# Biaxial strain in the (001) plane and the effective hole mass of MgCdPb2O4 (I4mm)

Search for the biaxial strain in the (001) plane that brings the effective hole mass of MgCdPb2O4 (I4mm) to 1.115 mₑ, within 0.006 mₑ. The values are calculated with r2SCAN+rVV10 in VASP 6.6.1. Runs can be made only at -0.8, 0, +0.8 and +1.6 %. Settings in between cannot be run.

A first calculation at 0 % yields 1.081 mₑ. Too low. A single run cannot tell which way to go. The next run is at +1.6 %: 1.002 mₑ.

The last two runs define a straight line. It hits the target near -0.69 %. The run at -0.8 %, the nearest setting, gives 1.113 mₑ. The result is close enough to the target 1.115 mₑ. No further run is needed.